# Which biaxial strain in the (100) plane puts the minimum direct gap of AlInP2 (P-4m2) where we want it

To find the biaxial strain in the (100) plane that brings the minimum direct gap of AlInP2 (P-4m2) to 1.52 eV (within 0.03 eV), I ran a series of PBE+D3(BJ) calculations with SIESTA. The choice is limited to 0, +0.8, +1.6 and +2.4 %, so any answer has to be one of those.

I started at +1.6 %, which gives 1.59 eV.

Too high, but a single run doesn't show the trend. A second run at +2.4 % gives 1.43 eV.

So the search finishes without a setting that works. The target 1.52 eV lies between the values for the adjacent settings +1.6 % and +2.4 %, and neither is within tolerance. +1.6 % is the nearer of the two at 1.59 eV. Drawing a straight line between them gives an estimate of about +1.95 %.